## Tuning the lattice parameter a of Sc2Ge2O7 (C2/m) by pressure

The pressure at which the lattice parameter a of Sc2Ge2O7 (C2/m) equals 6.3225 Å within 0.0070 Å is sought. Calculations are carried out with rigid-ion Morse in LAMMPS. Runs are possible at the following settings only: 0, 3, 6, 9 and 12 GPa.

The initial setting is 0 GPa, for which the calculation gives 6.4344 Å. Because pressure usually shortens the lattice parameters and the current value is too high, 6 GPa is chosen for the next run. It yields 6.3424 Å. The direction of the last step was correct, but its size was too small. A further step to 9 GPa gives 6.3068 Å. A setting within the tolerance is not found. The results for the adjacent settings 6 GPa and 9 GPa lie on either side of the target of 6.3225 Å, each outside the tolerance. Of the two, 9 GPa is closer, at 6.3068 Å. The target is estimated to be reached at about 7.7 GPa by a straight line between them.

All runs described above are listed in the table below in the order in which they were carried out.

```
pressure (GPa),a (Å)
0,6.4344
6,6.3424
9,6.3068
```